Search over biaxial strain in the (001) plane for a wanted volume per atom of MgZnO2 (P-4m2)

At which biaxial strain in the (001) plane does the volume per atom of MgZnO2 (P-4m2) reach 12.272 Å³ within 0.010 Å³? Determined by calculations with SevenNet-l3i5 in SevenNet. Of all settings, only -2, -1, 0, +1 and +2 % can be used for runs.

The first run, at 0 %, gives 12.333 Å³.

The value so far is too high. Since stretching a crystal usually gives it more volume, the next setting is -1 %, which gives 12.267 Å³.

That matches 12.272 Å³ within tolerance, and the search stops here, after two runs.